# Li3Sb (I4/mmm): setting the maximum zone-centre vibration frequency by adjusting the share of Sb replaced by As

The question was at which share of Sb replaced by As the maximum zone-centre vibration frequency of Li3Sb (I4/mmm) reaches 430.9 cm⁻¹, to within 3.0 cm⁻¹. I've tried to answer it with PBEsol calculations in the unnamed plane-wave code. The set-up only allows runs at 0, 33.3, 66.7 and 100 %, so I can't check any intermediate values.

To begin with I did a run at 66.7 % and got 457.6 cm⁻¹. That is above the target. To see which way the value moves, a second run was needed, and at 100 % it gave 467.2 cm⁻¹. That step went the wrong way, so the next run was at 33.3 %, on the other side. It gave 431.5 cm⁻¹. That falls within the tolerance, so no further runs were needed.